At what share of Al replaced by Ga does the formation energy of Al2Ru (Fddd) reach -0.73 eV/atom, to within 0.02 eV/atom? In this example we answer that question with HSE06 calculations in VASP 6.6.1. We are limited to a fixed set of settings here, namely 0, 25, 50, 75 and 100 %, so no other values can be chosen.

The first run, at 75 %, gives -0.65 eV/atom. We are above the target, and we cannot tell from one result which way to go. A run at 100 % gives -0.56 eV/atom.

A linear estimate from the last two runs points to about 53 %. The nearest setting we can use is 50 %, and it gives -0.74 eV/atom. This is near enough to -0.73 eV/atom, so we stop after three runs.